### A search among crystals of three elements for a chosen volume per atom

Goal: a volume per atom of 23.7 Å³, to within 0.5 Å³. The candidates are 11 crystals of three elements. LDA calculations in GPAW 26.7.0 are run for one at a time.

The table lists the known mean atomic mass of each candidate:

| candidate | mean atomic mass (u) |
|---|---|
| Pd2Pt4Ge3 (Amm2) | 135 |
| TiZnN2 (P3m1) | 35 |
| Hg2TeS (R-3m) | 140 |
| In3AsP2 (Imm2) | 80 |
| Hg3SiTe (Pmmm) | 151 |
| TiIn3N4 (Pm-3m) | 56 |
| CaBe2As2 (P-3m1) | 42 |
| Y3C2Br (P-3m1) | 62 |
| HfTiN2 (P4/mmm) | 64 |
| KScO2 (R-3m) | 29 |
| HfSiGe2 (P-4m2) | 88 |

Earlier results for crystals of three elements show a trend. Those with a higher mean atomic mass mostly have a larger volume per atom. This guides the choice.

Candidate one is CaBe2As2. Its calculated volume per atom is 16.8 Å³. This falls short. A higher mean atomic mass should help, so HfSiGe2 is tried. Its mean atomic mass is 88 u, its result 23.7 Å³. Close enough. This is the crystal with a result near 23.7 Å³, and no more candidates are needed.